## Search over pressure for a prescribed mean nearest-neighbour distance of Si3GeO8 (P3)

Target: mean nearest-neighbour distance of Si3GeO8 (P3) equal to 1.612 Å, tolerance 0.001 Å. Variable: pressure. Method: r2SCAN. Program: VASP. Runs are available only at the following settings: 0, 1.5, 3 and 6 GPa.

First run: setting 0 GPa, result 1.618 Å.

Because pressure usually brings the atoms closer together, and the value obtained so far is too high, the search moves to 3 GPa. This run gives 1.612 Å. The tolerance is met. No further runs are made.